For AlGa (R-3m), we look for the share of Ga replaced by Tl that gives a density of states near the Fermi level of 0.469 states/eV per atom within 0.002 states/eV per atom. The density of states near the Fermi level is calculated with PBE, using GPAW. The structures used here are not relaxed with the same method. They were relaxed earlier with PBEsol. Runs can be done at 0, 25, 50, 75 and 100 %, and at no other setting.

The first setting tried is 100 %, which gives 0.474 states/eV per atom. The result of the first run, made at the edge of the range of settings, was above the target. This leaves settings on one side only. Of these, 50 % is run next, with the result 0.435 states/eV per atom. We know the target lies between the results for 50 % and 100 %, so we run at 75 % in between. It gives 0.470 states/eV per atom. This lies within the tolerance around the target, and the search is complete after three runs.